# Finding the share of Se replaced by S that gives CdSe (wurtzite) the wanted lattice parameter a

Using PET-OMAD-S in UPET, I vary the share of Se replaced by S until the lattice parameter a of CdSe (wurtzite) is 4.27 Å to within 0.01 Å. The settings open to me are 0, 16.7, 50, 83.3 and 100 %, and nothing else.

At 0 % the result is 4.30 Å. My starting point was already at the end of the range, and the result there was too high. That leaves only one direction to go, so the next run was 16.7 %, which gave 4.27 Å. That matches 4.27 Å within tolerance. Done.